# Screening crystals that contain aluminium by transverse speed of sound

Here the question is which of 13 crystals that contain aluminium has a transverse speed of sound of 2.681 km/s, within 0.100 km/s. To answer it, I calculate the transverse speed of sound with r2SCAN in VASP, one crystal at a time.

The following table lists the mean nearest-neighbour distance for every candidate, as known from earlier calculations.

| candidate | mean nearest-neighbour distance (Å) |
|---|---|
| Al3GaBiAs3 (R3m) | 2.4885 |
| AlIn3O4 (Amm2) | 2.0099 |
| Mg2AlGa3O8 (R-3m) | 1.9485 |
| Al4CSN2 (I-42m) | 1.9733 |
| AlIn2N3 (I-4m2) | 2.0389 |
| AlGa2N3 (Immm) | 2.0642 |
| LaAlHg2 (Heusler) | 3.1663 |
| LaAl2 (cubic Laves) | 3.0379 |
| GaAl3As4 (P-43m) | 2.4563 |
| LaScAl4 (F-43m) | 2.9409 |
| AlGa2P3 (P3m1) | 2.3611 |
| ScAlN2 (P4/mmm) | 2.1562 |
| Al3Ni5 (Cmmm) | 2.4294 |

Earlier results for crystals that contain aluminium show that those with a larger mean nearest-neighbour distance mostly have a lower transverse speed of sound. I use this to guide my choice.

I begin the search with LaAlHg2 and obtain a transverse speed of sound of 0.543 km/s. Too low, so the next candidate should have a smaller mean nearest-neighbour distance. I pick Al3GaBiAs3, with 2.4885 Å, which gives 2.751 km/s. This is the crystal I was looking for, so the search ends here.